The aim here is to find the share of Ga replaced by In at which AlGa5Se6 (single layer) has a formation energy of -0.469 eV/atom, within 0.003 eV/atom. The formation energy was calculated with PET-OMat-S+D3(BJ) in UPET 0.3.1. The setting can take only the values 0, 20, 60, 80 and 100 %, and no other values were available for the calculations.

At 60 %, the first calculation yields -0.478 eV/atom. The value is below the target. Since one run alone cannot tell us which way to go, we tried 0 % next and obtained -0.522 eV/atom. The linear estimate based on the last two runs is about 72 %. At 80 %, the nearest setting available, the result is -0.470 eV/atom. The result falls within the tolerance, which completes the search after three runs.

All of the runs described in this section are summarized below, in the sequence in which they were performed.

```json
[
  {"share replaced (%)": 60, "formation energy (eV/atom)": -0.478},
  {"share replaced (%)": 0, "formation energy (eV/atom)": -0.522},
  {"share replaced (%)": 80, "formation energy (eV/atom)": -0.470}
]
```